### Crystals of two elements: locating a crystal with a chosen maximum zone-centre phonon frequency without LO shift

The goal is a maximum zone-centre phonon frequency without LO shift of 371.9 cm⁻¹, within 30.0 cm⁻¹. We test 11 crystals of two elements one by one, using PBEsol in VASP. The volume per atom of the candidates, from earlier calculations, is listed below.

```
candidate    structure  volume per atom (Å³)
Al3Rh             R-3m                 15.09
CsBr         CsCl type                 38.30
Cu2Pt             Immm                 12.72
PtSi              Pnma                 14.89
Ga2Cu        CdI2 type                 14.74
CrC2            P6_222                  6.96
TlBr         CsCl type                 29.99
AgW          CsCl type                 16.01
YGe               Cmcm                 22.00
CoB4              Pnnm                  7.06
TiCo2      cubic Laves                 11.68
```

For crystals of two elements, volume per atom and maximum zone-centre phonon frequency without LO shift mostly move in opposite directions in earlier results. A larger volume per atom therefore suggests a lower maximum zone-centre phonon frequency without LO shift.

1. We start with TlBr. It gives 39.5 cm⁻¹.
2. Since the value is too low, we try Al3Rh. Its volume per atom of 15.09 Å³ is smaller. The result is 363.0 cm⁻¹.

It meets the target within the tolerance. The search ends after two runs.